The task is to find, among 10 crystals that contain platinum, a crystal with a volume per atom of 14.020 Å³ to within 0.200 Å³. Each candidate is calculated in turn with MACE-MPA-0 in MACE.

Each candidate's mean atomic mass, already known, appears in the table below.

| candidate | structure | mean atomic mass (u) |
|---|---|---|
| Fe6Pd5Pt | P4/mmm | 88.52 |
| Co2NiPtSi2Ge2 | I4mm | 71.63 |
| CoPtGe2 | Pmn2_1 | 99.82 |
| TiPt7Si8 | Pm | 102.38 |
| Pt2Si | antifluorite | 139.41 |
| Fe2Co3Pt3 | Fmmm | 109.22 |
| Lu4CoNiPt2Sb4 | R3m | 141.23 |
| NiPtSe2 | P-3m1 | 102.93 |
| PtO2 | P4_2/mnm | 75.69 |
| PtSi2 | Pnnm | 83.75 |

Among crystals that contain platinum, a higher mean atomic mass has mostly gone with a larger volume per atom in earlier results, which helped direct the search.

Starting with CoPtGe2, the calculated volume per atom is 15.019 Å³.

To bring the result down, we choose a crystal with a lower mean atomic mass, Fe6Pd5Pt at 88.52 u, which gives 14.041 Å³.

That places it within the tolerance, and the search concludes after two runs.